Finding the pressure that gives InTe (rock salt) the wanted change in volume per atom

Using PBE+D3 in CP2K 2026.2, we search for the pressure that gives InTe (rock salt) a change in volume per atom of −6.7 %, within 0.3 %. Only the settings 1, 2, 3 and 4 GPa were available for the calculations.

Starting with 3 GPa, we get −5.8 %. Since the value is too high and one run leaves the direction open, we add a run at 2 GPa, giving −4.1 %. The step went in the wrong direction. We turn around and run at 4 GPa, which gives −7.3 %. Neither 3 GPa nor 4 GPa brings the result within the tolerance, although the target of −6.7 % lies between the two, and no setting sits between them. The best we can do is 4 GPa, which gives −7.3 %. Drawing a straight line between the two results, the target would be reached at about 3.6 GPa.

To keep track of them, the runs are listed here in the same order in which they were done.

```json
[
  {"pressure (GPa)": 3, "change in volume (%)": -5.8},
  {"pressure (GPa)": 2, "change in volume (%)": -4.1},
  {"pressure (GPa)": 4, "change in volume (%)": -7.3}
]
```